## Finding a crystal with a chosen minimum direct gap among crystals that contain zinc

Among 9 crystals that contain zinc, we want one whose minimum direct gap comes to 2.1 eV, within 0.1 eV. The calculations use mBJ in VASP 6.6.1, one candidate at a time. A different method, PBEsol, was used earlier to relax the crystal structures.

Before we start, the table shows the known mean atomic mass of every candidate.

| candidate | mean atomic mass (u) |
|---|---|
| ZnCd3Se4 (P-43m) | 90 |
| ZnCu2SiSe4 (I-4) | 67 |
| MgZnAl4O8 (F-43m) | 23 |
| Zn4Te3Se (P-4m2) | 90 |
| Zn4CdSeS4 (R3m) | 58 |
| Zn2CdS3 (P3m1) | 57 |
| Hf4Zn3SnO12 (Im-3) | 61 |
| Zr4Zn3SnO12 (Im-3) | 44 |
| Zn5TeSe3S (Imm2) | 72 |

For crystals that contain zinc, a higher mean atomic mass mostly goes with a smaller minimum direct gap, as earlier results show. That helps us decide which candidate to try.

For Zn5TeSe3S, the first one we try, the minimum direct gap is 2.4 eV. Since the result is too high, the next candidate should have a higher mean atomic mass. We take ZnCd3Se4 (90 u) and get 2.1 eV. This is the one we were after, with the target of 2.1 eV met, and the search ends after two runs.